This entry searches 8 crystals of three elements for one with a maximum zone-centre phonon frequency without LO shift of 629.6 cm⁻¹, within 20.0 cm⁻¹. Candidates are calculated one by one with PET-OMAD-S in UPET 0.3.1. For every candidate, the mean atomic mass is already known. It is listed below.

```
candidate  structure  mean atomic mass (u)
Hf2AlGa         Cmmm                113.42
Ga2InBi3        P3m1                146.87
Hf3TiS8        I-42m                 69.98
W2Si3Ge         Cmmm                 87.43
NbVN2           Pmm2                 42.97
Pb3BiN         Pm-3m                168.92
HfWSi           Pnma                130.14
Be4CdS5          R3m                 30.88
```

For crystals of three elements, earlier results indicate that the maximum zone-centre phonon frequency without LO shift is mostly lower where the mean atomic mass is higher. The search uses this to decide which candidate to try.

The search starts with Hf3TiS8. The result is 402.8 cm⁻¹.

The result is below the target. Be4CdS5 has a lower mean atomic mass (30.88 u) and is tried next. It gives 640.2 cm⁻¹.

This is the one that was looked for, with the target of 629.6 cm⁻¹ met.